## A worked example: pressure and the mean nearest-neighbour distance of CoNiIrSi6 (I4mm)

The task is to find the pressure at which CoNiIrSi6 (I4mm) has a mean nearest-neighbour distance of 2.355 Å. A result within 0.002 Å counts. We use MACE-MPA-0 in MACE. We can only run the calculation at a fixed set of settings. These are 0, 3, 6 and 12 GPa.

Run one, at 6 GPa, gives 2.329 Å. So far the value is too low. Since pressure usually brings the atoms closer together, the search moves to 3 GPa. That run gives 2.341 Å. Draw a straight line through the last two runs. It reaches the target at about -0.5 GPa. The nearest available setting is 0 GPa. It gives 2.354 Å. This is close enough to the target of 2.355 Å. We stop here.